Which of 13 films that contain aluminium has an ionisation energy of 5.967 eV, within 0.100 eV? The ionisation energy is calculated for one candidate at a time with LDA in CP2K. Structural relaxation was not part of these runs. It had been done before, with PBEsol.

Before the search starts, the band gap of the candidates is already available from earlier calculations. The values are collected here.

| candidate | crystal structure | film | band gap (eV) |
|---|---|---|---|
| ScAlO3(11-20) | R3c | 5.1 Å | 3.49 |
| AlGaO3(0001) | R-3 | 13.3 Å | 3.70 |
| AlInCu2O4(10-10) | P-3m1 | 13.3 Å | 0.33 |
| InAlSb2(11-20) | P3m1 | 8.9 Å | 1.00 |
| GaAlN2(100) | Pmn2_1 | 7.9 Å | 2.23 |
| AlGa2N3(11-20) | P3m1 | 4.7 Å | 1.32 |
| ScAlN2(11-20) | R-3m | 9.1 Å | 0.80 |
| AlAs(10-10) | wurtzite | 10.4 Å | 1.54 |
| KAlTe2(101) | I4/mcm | 8.0 Å | 1.88 |
| AlGa3As2P2(11-20) | R3m | 7.9 Å | 1.05 |
| Al4InSb5(11-20) | R3m | 8.8 Å | 0.72 |
| Sc3AlInN5(110) | I4mm | 6.7 Å | 0.96 |
| YAlN2(11-20) | R-3m | 4.8 Å | 0.33 |

Earlier results for films that contain aluminium show that those with a larger band gap mostly have a higher ionisation energy. This guides the choice of the next candidate. The first candidate is YAlN2(11-20), with an ionisation energy of 3.520 eV. The result lies below the target, which points to a larger band gap. The next candidate is ScAlO3(11-20), with 3.49 eV, and it gives 6.774 eV. Because the last result exceeds the target, GaAlN2(100) is taken next for its smaller band gap of 2.23 eV. Its result is 6.036 eV. The result for GaAlN2(100), 6.036 eV, meets the target, and the search ends there after three runs.